To identify, among 9 crystals of space group P-3m1 that contain gold, a crystal with a density of states near the Fermi level of 0.320 states/eV per atom to within 0.007 states/eV per atom, PBE calculations in Quantum ESPRESSO are carried out for one candidate after another. The table below lists the volume per atom of each candidate, taken from calculations carried out previously.

| candidate | volume per atom (Å³) |
|---|---|
| LiAuSi2B2 | 13.404 |
| K2MnAuCl6 | 27.470 |
| AuSn2Sb | 27.449 |
| Cs2MnAuCl6 | 30.281 |
| CuAuSn2 | 21.395 |
| Rb2MnAuCl6 | 28.364 |
| InAuSn2 | 27.621 |
| InCu2Au | 16.668 |
| InAu | 24.448 |

Which candidate to try is decided with reference to crystals of space group P-3m1 that contain gold, for which earlier work shows that a larger volume per atom is mostly accompanied by a higher density of states near the Fermi level. For InAu, the first crystal calculated, the density of states near the Fermi level is 0.381 states/eV per atom. As the result exceeds the target, the next candidate should have a smaller volume per atom. CuAuSn2, with 21.395 Å³, yields 0.340 states/eV per atom. The next candidate, InCu2Au, has a smaller volume per atom, namely 16.668 Å³, since the last result was too high. Its value is 0.320 states/eV per atom. This crystal therefore meets the requirement, and the search is complete.